Which biaxial strain in the (0001) plane gives Si (P6_3/mmc) the maximum zone-centre phonon frequency without LO shift we want?

At which biaxial strain in the (0001) plane does the maximum zone-centre phonon frequency without LO shift of Si (P6_3/mmc) reach 508.4 cm⁻¹, within 0.9 cm⁻¹? I answer this with LDA calculations in SIESTA 5.4.2. Runs are available at 0, +1.2, +2.4 and +3.6 % and at no other setting.

My first run, at 0 %, gives 515.3 cm⁻¹. My first run already used a setting at one end of the range, and its value came out too high. That leaves only settings on one side, so I try +2.4 % next. It gives 503.0 cm⁻¹. I fit a straight line to the last two runs and read off about +1.3 %. The run at +1.2 %, the nearest available setting, gives 508.8 cm⁻¹. This is within the tolerance of the target, so I stop here after three runs.

The table below lists all the runs I have just described, in the order in which I made them.

| strain (%) | max. phonon at Γ, no LO shift (cm⁻¹) |
|---|---|
| 0 | 515.3 |
| 2.4 | 503.0 |
| 1.2 | 508.8 |